Among 15 crystals that contain zinc, I look for a mean nearest-neighbour distance of 2.4231 Å within 0.0300 Å. Each candidate is calculated in turn with PBEsol in Quantum ESPRESSO 7.5.

Below, the candidates are listed with their mean atomic mass, which is already known.

```
candidate    structure  mean atomic mass (u)
ZnO           wurtzite                  40.7
MgZnTe2          P-4m2                  86.2
ZnSnO3             R3c                  46.4
Zn2Cd4Se3S3         Pc                  76.1
HgZnTe2         P4/mmm                 130.3
Mn3ZnO4           R-3m                  36.8
ZnCd2F6          P-3m1                  44.9
Na2Zn3Te4        P-43m                  83.6
ZnPbS2           P-4m2                  84.2
CaZn2N2          P-3m1                  39.8
Mg3ZnO4           R-3m                  25.3
ZnSiP2             R3m                  38.9
ZnCdSeS            R3m                  72.2
ZnCr2S4         spinel                  42.5
Zn4Te3S             Cm                  84.5
```

I guide the selection by a trend seen in earlier results for crystals that contain zinc: a higher mean atomic mass mostly comes with a larger mean nearest-neighbour distance. I start with ZnSnO3, whose mean nearest-neighbour distance comes out as 2.0065 Å. The result falls short of the target. I therefore choose MgZnTe2, whose mean atomic mass is higher at 86.2 u, and obtain 2.6791 Å. Following a straight line through the last two results, the target should lie near a mean atomic mass of 71.1 u. The closest remaining candidate, ZnCdSeS at 72.2 u, gives 2.4386 Å. This crystal matches the target of 2.4231 Å within the tolerance, so it is the one I was looking for. The search took three runs.